The target is a basal-plane product of resistivity and mean free path of 9.281 ×10⁻¹⁶ Ω m² for ZnNiCu2 (P4/mmm), with a tolerance of 0.003 ×10⁻¹⁶ Ω m². The pressure is varied, and each setting is calculated with PBEsol in VASP 6.6.1. Only the values 0, 1.5, 3, 4.5 and 6 GPa can be sampled in the calculations.

A first run at 1.5 GPa yields 9.416 ×10⁻¹⁶ Ω m². The result is above the target. A single run cannot show the direction, so the next run is at 3 GPa. It gives 9.346 ×10⁻¹⁶ Ω m². The last two runs, joined by a straight line, point to about 4.4 GPa. At 4.5 GPa, the nearest available setting, the result is 9.289 ×10⁻¹⁶ Ω m². The last change helped but fell short. At 6 GPa, further along, the result is 9.282 ×10⁻¹⁶ Ω m². This value is close enough to the target. The search is complete after four runs.